### Selecting a crystal from crystals that contain hafnium by its formation energy

To find the crystal among 11 crystals that contain hafnium whose formation energy is -3.37 eV/atom, within 0.10 eV/atom, the candidates were calculated one by one with SIESTA 5.4.2 at the WC level.

The mean atomic mass of every candidate is already known and is listed in the table below.

| candidate | structure | mean atomic mass (u) |
|---|---|---|
| BaSr2Hf3O9 | Cmmm | 66.1 |
| HfSn3S8 | R-3m | 65.9 |
| HfSn | R-3m | 148.6 |
| KLaHfTiO6 | F-43m | 50.0 |
| HfWO5 | Pmn2_1 | 63.2 |
| HfC | rock salt | 95.3 |
| HfTiNbN3 | P3m1 | 60.2 |
| HfAu2 | I4/mmm | 190.8 |
| SrHfO3 | cubic perovskite | 62.8 |
| ZrHfCo2Ni2Si4 | C2/m | 61.7 |
| HfTiCN | Pm | 63.1 |

For crystals that contain hafnium, earlier results indicate that a higher mean atomic mass usually goes together with a higher formation energy. This helped in deciding which candidate to try.

The search begins with HfC, for which the calculation gives -1.08 eV/atom. Because the last result is too high, KLaHfTiO6 was taken next, as its mean atomic mass of 50.0 u is lower, and the calculation gives -3.37 eV/atom. This meets the target of -3.37 eV/atom within the tolerance, so the search ends with this crystal after two runs.